# Selecting crystals that contain lanthanum by their shear modulus: a worked example

This search goes through 12 crystals that contain lanthanum to find one with a shear modulus of 15 GPa, within 3 GPa. Candidates are calculated one by one with MACE-MPA-0+D3(BJ), using MACE.

The following table gives the mean nearest-neighbour distance of the candidates, taken from earlier calculations.

```
candidate  structure  mean nearest-neighbour distance (Å)
La2ZnO4       I4/mmm                                2.138
LaMg2TaO6       C2/m                                2.014
La2GeI2         R-3m                                3.152
LaLuY2O6          Pm                                2.259
LaLuTa2O8         C2                                1.981
KLaHfSnO6       P4mm                                2.194
LaInTe3         P3m1                                2.937
K2LaScTe4       C2/m                                3.119
La2SnPbO6        R-3                                2.194
KLaHf2O6        Pmm2                                2.186
La2AsN         Fd-3m                                2.775
La2ScInO6     P2_1/c                                2.174
```

The choice is guided by earlier results for crystals that contain lanthanum. In these, the crystals with a larger mean nearest-neighbour distance mostly have a lower shear modulus. First, LaMg2TaO6 is calculated. The result is a shear modulus of 46 GPa. The value exceeds the target, so a crystal with a larger mean nearest-neighbour distance comes next. For LaLuY2O6, with 2.259 Å, the result is 47 GPa. For LaLuY2O6, the value went the wrong way, contrary to the rule of thumb. This shows that the mean nearest-neighbour distance is not the only factor. We continue. To lower the result, we choose a larger mean nearest-neighbour distance. The candidate La2AsN (2.775 Å) gives 38 GPa. Too high. Following the rule of thumb, we pick La2GeI2, with a larger mean nearest-neighbour distance of 3.152 Å. The result is 13 GPa. The value is within the tolerance. This crystal is therefore the one sought, and the search ends after four runs.